### Finding the biaxial strain in its plane that gives HfTiAs2Br2 (single layer) a chosen film height

In this search, the setting that changes is the biaxial strain in its plane, and the goal is a film height of 3.08 Å for HfTiAs2Br2 (single layer), within 0.01 Å. All runs use PET-MAD-S 1.6+D3(BJ) in UPET 0.3.1. The calculations can only be carried out at a fixed set of settings, namely 0, +1, +2 and +4 %.

The search opens at +1 %, with a result of 3.18 Å. Since the result lies above the target and one run says nothing about the trend, a second run follows at 0 %. The result is 3.21 Å. If the result changed in a straight line, the target would lie at about +4.3 %. The run at +4 %, the nearest available setting, gives 3.08 Å. That result lies within the tolerance, and the search ends here, after three runs.